The aim is to find, among 8 films that contain selenium, a crystal whose ionisation energy is 6.819 eV to within 0.060 eV. Candidates are calculated one after another using HISS+SOC in the unnamed code. The crystal structures had been relaxed beforehand with HSE06.

Earlier calculations provide the band gap for every candidate, as given in the following table.

```
candidate          crystal structure    film  band gap (eV)
Ag2SnTe2Se(010)               Cmc2_1   6.7 Å          1.749
SrAgBiSe3(010)                P2_1/m   4.2 Å          2.360
Zn4CdTeSe4(11-20)                R3m   8.2 Å          2.652
ScInSe2(11-20)                   R3m   7.6 Å          1.354
Mg2ZnSe2S(100)                Cmc2_1  12.3 Å          4.009
Bi2SeO6(110)                    Ccce   5.3 Å          4.590
GaCdSbSe(11-20)                  R3m  15.1 Å          1.623
Ag2SnSeS2(100)                Cmc2_1   6.1 Å          3.083
```

Among films that contain selenium, a larger band gap has in earlier results mostly gone together with a higher ionisation energy. The search makes use of this tendency.

1. The first result, for GaCdSbSe(11-20), is 5.400 eV.
2. The last value being too low, Ag2SnSeS2(100) follows, with a larger band gap of 3.083 eV. It returns 6.787 eV.

With this result inside the tolerance, the crystal is identified and the search stops.